### Tuning the strain normal to the plane of Mg2Zn3Cd2O7 (R3m) by biaxial strain in the (0001) plane

The question addressed is which biaxial strain in the (0001) plane brings the strain normal to the plane of Mg2Zn3Cd2O7 (R3m) to 1.6 %, within 0.2 %. Answers are obtained from BLYP+D3 calculations carried out in SIESTA. Within this study, a crystal can be evaluated at -2.4, -1.2, +1.2 and +2.4 % only.

Starting at +2.4 %, one obtains -1.7 %.

So far the value is too low. It is known that a crystal that is stretched in a plane usually gets thinner across it. The search therefore moves to +1.2 %, and the result is -0.9 %.

The last two results, joined by a straight line, point to about -2.6 %. Calculation at the nearest available setting, -2.4 %, returns 1.6 %.

The result lies within the tolerance, so the search is concluded.